A mean nearest-neighbour distance of 2.3478 Å, within 0.0030 Å, was sought for AlP (zinc blende) by varying the thickness of a film with (110) faces. All runs were performed with PET-MAD-S 1.6 in UPET. No settings other than 3.9, 7.7, 11.6 and 15.5 Å can be used in the calculations.

At 3.9 Å, the first calculation yielded 2.2874 Å. With the first run placed at the end of the range and its value found to be too low, the settings on one side were excluded. The calculation at 7.7 Å followed and gave 2.3307 Å.

The direction proved correct but the step too small, and a further run at 11.6 Å gave 2.3425 Å. Continuing in the same direction, a run was made at 15.5 Å, which yielded 2.3492 Å. The target of 2.3478 Å was thus met within the tolerance, and no further runs were made.